**Adjusting biaxial strain in the (100) plane to reach a target effective hole mass in ZrSnPb2O6 (Amm2)**

Target for this search: an effective hole mass of 0.557 mₑ for ZrSnPb2O6 (Amm2), within 0.004 mₑ, set by choosing the biaxial strain in the (100) plane. The runs are done with PBE in CP2K 2026.2. Before these calculations, all structures were relaxed with PBEsol. Runs are possible only at the following settings: -2.25, -1.5, -0.75 and 0 %.

A first run at 0 % comes out at 0.613 mₑ.
Starting from an end setting gave a result that is too high. The search therefore proceeds in the one direction left open, to -1.5 %, where the result is 0.558 mₑ.
The search is complete after two runs, since the value meets the tolerance.